# A worked search: the formation energy of crystals that contain scandium

In this example we had 11 crystals that contain scandium and wanted to find one with a formation energy of -0.62 eV/atom, within 0.08 eV/atom. We calculated the formation energy with optPBE-vdW in VASP 6.6.1, one candidate at a time. Before starting, we collected the volume per atom of every candidate from earlier calculations, as shown in the following table.

| candidate | structure | volume per atom (Å³) |
|---|---|---|
| Ca2ScBiO6 | R-3 | 13.7 |
| Sc2InCu3O6 | C2/m | 13.6 |
| Sr2ScBiO6 | R-3 | 14.4 |
| Y3ScS4 | Pm-3m | 20.6 |
| ScGe2SbTe5 | P3m1 | 30.4 |
| LaScAu2O4 | C2/m | 17.0 |
| Ba2ScBiO6 | R-3 | 15.2 |
| ScIn2Cu3O6 | C2/m | 14.0 |
| ScMn3S4 | R-3m | 17.3 |
| ScZr3S4 | Pm-3m | 18.1 |
| ScGe2BiSe5 | R3m | 26.8 |

Among crystals that contain scandium, a larger volume per atom had mostly gone together with a higher formation energy in earlier results. This pattern helped us decide which candidate to try.

The first candidate was ScMn3S4, and its formation energy came out as -1.02 eV/atom. The result was below the target. We therefore picked Y3ScS4, with a larger volume per atom of 20.6 Å³, and got -2.13 eV/atom. With Y3ScS4 the value went the wrong way, even though the rule of thumb said otherwise. The volume per atom was clearly not the only factor. We kept searching. Since the value was too low, the next candidate needed a larger volume per atom. We took ScGe2SbTe5 (30.4 Å³), which gave -0.41 eV/atom. We were above the target. Following the rule of thumb, we tried ScGe2BiSe5, whose volume per atom of 26.8 Å³ is smaller. The result was -0.68 eV/atom. Since this matched the target of -0.62 eV/atom closely enough, we had found the crystal we wanted.